# Tuning the lattice parameter c of La2MgBiO6 (R-3) by pressure

At which pressure does the lattice parameter c of La2MgBiO6 (R-3) come to 13.47 Å, within 0.03 Å? The question is addressed by calculations with PBEsol, carried out in VASP 6.6.1. Calculations are available only at 0, 4, 8 and 12 GPa, so the question can be answered only for these settings.

For the first run, at 0 GPa, the value obtained is 13.94 Å. As the result is too high and pressure usually shortens the lattice parameters, the search moves to 4 GPa. That run gives 13.68 Å. Drawing a straight line through the two most recent results puts the target near 7.2 GPa. The closest setting that can be used, 8 GPa, yields 13.49 Å. In total three runs were needed, as this result falls within the tolerance.